# On the biaxial strain in the (100) plane required for a given minimum direct gap of ZrPtSe4 (P2/c)

The question considered here is which biaxial strain in the (100) plane gives ZrPtSe4 (P2/c) a minimum direct gap of 0.65 eV, to within 0.01 eV. It is answered with r2SCAN calculations carried out in VASP. These calculations start from structures that had already been relaxed with PBE+D3(BJ). The set of settings at which calculations were possible is limited to -1, -0.5, 0, +0.5 and +1 %.

A first run is made at 0 %, giving 0.58 eV.

The result falls short of the target, but one run alone does not show which way to move. A second run at -1 % gives 0.65 eV.

The result is therefore within the tolerance, and the search concludes.